Looking through crystals with the antifluorite structure for a wanted band gap

Aim: among 13 crystals with the antifluorite structure, find one with a band gap of 1.083 eV (tolerance 0.100 eV). Each candidate is calculated in turn with r2SCAN+D4, using VASP 6.6.1.

Earlier calculations already give the volume per atom of every candidate. Listed below.

```
candidate  volume per atom (Å³)
K2Se                       37.4
Rb2Te                      51.7
Rb2Se                      43.1
Zn2Si                      16.4
In2Au                      23.4
Na2Se                      25.8
Ga2Au                      18.7
Na2S                       22.6
Al2Cu                      15.5
Rb2O                       25.5
Mg2C                       13.1
Rb2S                       38.8
Mg2Si                      20.9
```

In earlier results for crystals with the antifluorite structure, a larger band gap was mostly found together with a larger volume per atom. This steers the choice.

1. For Rb2Te, taken first, the calculated band gap is 2.307 eV.
2. Going to a smaller volume per atom because the value is too high: Rb2S, volume per atom 38.8 Å³, result 2.382 eV.
3. Against the rule of thumb, Rb2S ends up further from the target. Evidently the volume per atom alone does not decide it. Continuing the search. Result above target. Next candidate Na2Se, whose volume per atom of 25.8 Å³ is smaller. It gives 2.712 eV.
4. The result for Na2Se moved away from the target, against the rule of thumb, so volume per atom is not all that counts. Carrying on. Since the last result is too high, tried Mg2C (a smaller volume per atom, 13.1 Å³) and got 1.113 eV.

This is the crystal sought (target 1.083 eV). Search stopped after four runs.